Finding the strain along [0001] under uniaxial stress that gives Ti (P6/mmm) a chosen mean nearest-neighbour distance

The question here is which strain along [0001] under uniaxial stress gives Ti (P6/mmm) a mean nearest-neighbour distance of 2.674 Å, to within 0.001 Å. Calculations with HSEsol, run in the unnamed code, are used to answer it. Calculations are available only at the following settings: -1.5, -0.75, 0, +0.75 and +1.5 %.

We begin at 0 %, which yields 2.670 Å. The present result is too low, and stretching a crystal usually moves its atoms apart. This points to +1.5 % as the next setting. There the value comes out at 2.679 Å. The last two runs, joined by a straight line, point to roughly +0.67 %. The closest setting that can be used is +0.75 %, and it yields 2.674 Å. This value satisfies the tolerance, so the protocol stops at this point.